Calculations with PET-OMAD-S in UPET 0.3.1 were used to find the share of V replaced by Nb at which V3As (Pm-3n) attains a lattice parameter a of 4.672 Å, within 0.020 Å. Runs are restricted to the settings 0, 33.3, 50, 83.3 and 100 %.

The search was begun at 83.3 %, where 5.035 Å was obtained. As the value was too high and the direction of change was not yet known, a second run was made at 50 %. It gave 4.903 Å. The last step went in the right direction but not far enough, so the next run was made further on, at 33.3 %. It gave 4.835 Å. Continuing in the same direction, a run was made at 0 %, which yielded 4.677 Å. This result is within the tolerance, so the search was concluded.

The runs described above are listed in the following table in the order in which they were performed.

| share replaced (%) | a (Å) |
|---|---|
| 83.3 | 5.035 |
| 50 | 4.903 |
| 33.3 | 4.835 |
| 0 | 4.677 |